Identifying, among crystals of the CsCl type, a crystal of given net spin moment per atom

Among 8 crystals of the CsCl type, one with a net spin moment per atom of 0.981 μB to within 0.030 μB is sought. Candidates are calculated one after another, using SCAN in GPAW 26.7.0. Geometries were taken from a prior relaxation with PBEsol.

The density of states near the Fermi level of each candidate is known from earlier calculations and is listed below.

| candidate | DOS within 0.2 eV of the Fermi level (states/eV per atom) |
|---|---|
| FePd | 1.020 |
| MnAu | 0.403 |
| CoSi | 0.285 |
| FePt | 1.050 |
| NbCo | 0.376 |
| CoAg | 0.689 |
| CoPd | 0.727 |
| CoOs | 0.765 |

For crystals of the CsCl type, earlier results indicate that the net spin moment per atom is mostly larger where the density of states near the Fermi level is higher. This trend is used to select the next candidate.

Starting with CoPd, the calculated net spin moment per atom is 1.197 μB.

The result is too high. The next candidate therefore has a lower density of states near the Fermi level: CoAg, at 0.689 states/eV per atom, which gives 1.009 μB.

The result agrees with the target of 0.981 μB within the tolerance, and this crystal is therefore the one that was sought.